# Cd2AsI (R-3m): setting the Fermi velocity by biaxial strain in the (10-10) plane

Search log for Cd2AsI (R-3m): which biaxial strain in the (10-10) plane gives a Fermi velocity of 6.295 ×10⁵ m/s, with a tolerance of 0.007 ×10⁵ m/s? Each point is a PBEsol calculation in GPAW. Available settings for the runs: -2, -1, 0, +1 and +2 %, and no others.

Run 1, at +1 %, comes out at 6.385 ×10⁵ m/s.
The value lies above the target. Since one run cannot tell which direction helps, a second is made at 0 %, with 6.369 ×10⁵ m/s.
Still short of the target, though the direction was right. Next is -2 %, with 6.251 ×10⁵ m/s.
The target should fall at about -1.3 %, going by a straight line through the last two runs. -1 % is the nearest available choice and gives 6.292 ×10⁵ m/s.
Close enough to 6.295 ×10⁵ m/s. Done after four runs.